At what strain along [100] under uniaxial stress does the volume per atom of Ga3AlAs4 (I-42m) reach 23.092 Å³, within 0.010 Å³? Calculations with PBEsol in GPAW 26.7.0 answer this. Calculations can be done for 0, +1, +2 and +3 % and for no other setting.

Start at 0 %. This gives 23.016 Å³. So far the result is too low. We know that stretching a crystal usually gives it more volume. That points to +2 %, which gives 23.183 Å³. A linear estimate from the last two points gives about +0.9 %. We run the closest available setting, +1 %, and get 23.098 Å³. Close enough to the target of 23.092 Å³. The search ends after three runs.